For CaO (rock salt), the transverse strain is to be brought to 0.38 %, within 0.04 %, by choosing the strain along [110] under uniaxial stress. Calculations with PET-OMat-S in UPET at different settings settle the question. Calculations are available only at -1.6, -0.8, +0.8 and +1.6 %, so the answer has to be chosen from among these settings.

We begin at +0.8 % and obtain -0.18 %.

The result up to now is too low. It is known that a crystal that is stretched in one direction usually shrinks across it, so the setting should be changed in that sense, and we therefore try -1.6 %, obtaining 0.36 %. The result agrees with 0.38 % to within the tolerance, and no further runs are needed.